Sought is the one among 8 crystals that contain zinc whose elastic constant C11 equals 140.3 GPa within 3.0 GPa. Each candidate is calculated in turn with PET-OMat-S using UPET 0.3.1.

Earlier calculations give the following values of formation energy for the candidates.

\begin{tabular}{lr}
\hline
candidate & formation energy (eV/atom) \\
\hline
ZnPb3S4 (R-3m) & -0.490 \\
V3Zn (Cu3Au type) & 0.061 \\
Zn4Ni5Sn (P4/mmm) & -0.189 \\
Zn5Te4Se (R3m) & -0.508 \\
SrHfZn6Ge3 (P-6) & -0.216 \\
ZnAgAuGeTe4 (I-4) & -0.176 \\
Mg6Zn2BN (P4/mmm) & -0.042 \\
VZn2Au (P4/mmm) & -0.070 \\
\hline
\end{tabular}

Since earlier results for crystals that contain zinc show a higher elastic constant C11 mostly where the formation energy is higher, the candidates are chosen with this in mind.

For ZnPb3S4, the first candidate, the result is 42.8 GPa. With the value below the target, ZnAgAuGeTe4 is tried next for its higher formation energy of -0.176 eV/atom. The result is 58.1 GPa. For V3Zn, chosen for its higher formation energy of 0.061 eV/atom after a result that was too low, the calculation gives 141.5 GPa. Since the result falls within the tolerance of the target, this crystal is the answer and the search ends.